### Finding the pressure that gives Al2Cu (antifluorite) a target maximum zone-centre phonon frequency without LO shift

This search looks for the pressure at which Al2Cu (antifluorite) reaches a maximum zone-centre phonon frequency without LO shift of 357.65 cm⁻¹, within 4.00 cm⁻¹. I ran the calculations with PBE in SIESTA. In this setup, runs are possible only at 0, 5, 10 and 20 GPa.

I started at 5 GPa and obtained 304.21 cm⁻¹.

With the value too low and only one run done, I chose 10 GPa as a probe. It gave 321.16 cm⁻¹.

The linear estimate from the two latest runs is 20.8 GPa. Taking the nearest setting, 20 GPa, I obtained 359.67 cm⁻¹.

The result lies within the tolerance of the target, so no further runs are needed.